Among 8 point defects in crystals that contain vanadium, one with a defect formation energy of 4.6 eV, within 0.1 eV, is sought. Calculations use rev-vdW-DF2 in VASP, for one candidate at a time. The outward shift of the neighbours of each candidate is known from earlier calculations. The values are listed below.

```
candidate,crystal structure,defect,mean outward shift of neighbours (Å)
VReMo2S8,Pmm2,"Mo-on-S antisite (next to 2 Mo and 1 Re), cell of 24 atoms",-0.134
VFeTe4,P-6m2,"Te vacancy (next to 3 Fe), cell of 23 atoms",0.393
VWS4,P-6m2,"S vacancy (next to 3 W), cell of 23 atoms",-0.036
VCrTe2Se2,P-6m2,"Te-on-Cr antisite, cell of 24 atoms",0.214
VMoTe4,P-6m2,"Mo vacancy, cell of 23 atoms",-0.066
VMoS4,P-6m2,"V-on-Mo antisite, cell of 24 atoms",-0.052
VMoTe3Se,P3m1,"Mo-on-Te antisite (site 3 of 3), cell of 24 atoms",-0.175
VMoSe2S2,P-6m2,"Mo-on-S antisite, cell of 24 atoms",-0.180
```

The choice follows a trend seen in earlier results for point defects in crystals that contain vanadium. Those with a larger outward shift of the neighbours mostly have a lower defect formation energy.

The first candidate is the Mo-on-S antisite in VReMo2S8. Its defect formation energy comes out at 2.8 eV.

Too low. The next candidate should have a smaller outward shift of the neighbours. The Mo-on-S antisite in VMoSe2S2, at −0.180 Å, gives 4.6 eV.

This meets the target of 4.6 eV, so the search ends here.